### The Debye temperature of crystals of three elements and the search for a target value

Here 8 crystals of three elements are screened for a Debye temperature of 370 K, within 8 K. The Debye temperature of each candidate is computed separately with PET-OMat-S in UPET.

The candidates and their known mean atomic masses are listed below.

| candidate | mean atomic mass (u) |
|---|---|
| Fe3PdPt3 (R3) | 122.74 |
| TaCo2Ru (P4/mmm) | 99.97 |
| Al3Cu3Ru4 (Cm) | 67.59 |
| CdSnP2 (P3m1) | 73.27 |
| Al4Ni3Rh (P4/mmm) | 48.36 |
| MnAl2W (P4/mmm) | 73.19 |
| Sn3PbS4 (Pm-3m) | 86.45 |
| Zr6CN5 (P2/m) | 52.45 |

Within crystals of three elements, earlier results show a trend. Those whose mean atomic mass is higher mostly have a Debye temperature that is lower. This trend guides which candidate is taken next.

Sn3PbS4 is calculated first. The result is 241 K.

Since the result is too low, Al3Cu3Ru4 is chosen next for its lower mean atomic mass of 67.59 u. It yields 373 K.

The target was 370 K, and this result lies within the tolerance. This crystal is therefore the one that was sought.